### A target change in volume per atom among point defects in crystals that contain bromine

The question here is which of 8 point defects in crystals that contain bromine has a change in volume per atom of 0.88 %, within 0.10 %. We calculate the change in volume per atom for one candidate at a time, using PET-OMat-S+D3(BJ) in UPET. From earlier calculations, the distance to the site's neighbours of each candidate is already known. The values are listed below.

| candidate | crystal structure | defect | mean distance to neighbours (Å) |
|---|---|---|---|
| SiPBr | Ima2 | S-doped, cell of 30 atoms | 2.16 |
| Bi2BrClO2 | P4mm | Cd-doped, cell of 24 atoms | 2.37 |
| SnPb2I4Br2 | P3m1 | S-doped, cell of 36 atoms | 2.77 |
| NaBr | rock salt | Hg-doped, cell of 32 atoms | 3.10 |
| BiSbSe2Br2 | P2_1/m | S-doped, cell of 24 atoms | 2.63 |
| ZrHfBr8 | P2 | Te-doped, cell of 40 atoms | 2.73 |
| BiSbBr6 | R3 | Pb-doped, cell of 32 atoms | 3.01 |
| NiIBr | R3m | Cl-doped, cell of 24 atoms | 2.47 |

Earlier results for point defects in crystals that contain bromine show that those with a larger distance to the site's neighbours mostly also have a larger change in volume per atom. We used this to guide the choice of candidates.

The first candidate is Hg-doped NaBr, and its change in volume per atom comes out as 2.55 %. To bring the value down, we take S-doped SnPb2I4Br2, which has a smaller distance to the site's neighbours (2.77 Å). This gives -1.69 %. A linear estimate from the last two results gives a distance to the site's neighbours of about 2.97 Å. The closest remaining candidate is Pb-doped BiSbBr6, at 3.01 Å. It gives 1.82 %. It is worth recording how this search ended. The runs completed so far, read alongside the search rule, indicate that the crystal we are looking for should have a distance to the site's neighbours between 2.77 Å and 3.01 Å. None of the remaining candidates lies in that window, so the search closes without a result. Of the crystals computed, Pb-doped BiSbBr6 came closest, with 1.82 %.